In this example we have 15 crystals that contain cobalt and want to find one whose net spin moment per atom is 1.275 μB, within 0.070 μB. The net spin moment per atom is calculated for one candidate at a time, using r2SCAN in VASP. The geometry of each crystal was taken from a previous relaxation, which used PBEsol as its method. Before we start, it helps to look at what earlier calculations tell us. The following table gives the density of states near the Fermi level for each candidate.

| candidate | structure | DOS within 0.2 eV of the Fermi level (states/eV per atom) |
|---|---|---|
| Co3IrSi3Ge | Pm | 0.30 |
| HfCoIrSi2 | Cmme | 0.34 |
| Al4CoNiRh2 | P4/mmm | 0.41 |
| Fe3Co3Pt2 | Pmmm | 0.69 |
| AlCoCu | Fmmm | 0.56 |
| CoNiPd2 | P3m1 | 1.09 |
| Co2Ni5Pt | P4/mmm | 0.96 |
| CoCu3 | P4/mmm | 0.48 |
| Co2PtRh | P2/m | 0.81 |
| MnCo2Pd5 | Cmmm | 0.77 |
| FeCoNi | P3m1 | 0.97 |
| CoPt | CsCl type | 0.79 |
| VAlFeCo | F-43m | 0.53 |
| TiNbAl3Co | Amm2 | 0.55 |
| AlCoCu | Imma | 0.42 |

Earlier work on crystals that contain cobalt shows a trend that helps here, since a higher density of states near the Fermi level tends to come with a larger net spin moment per atom. Following this trend, we can pick the next candidate more sensibly. To get started, we calculate AlCoCu (Imma) and obtain 0.373 μB. The result is too low. Following our rule, we turn to CoPt, which has a higher density of states near the Fermi level of 0.79 states/eV per atom, and obtain 1.215 μB. So this is the crystal we were looking for, with a result close enough to 1.275 μB. The search took two runs.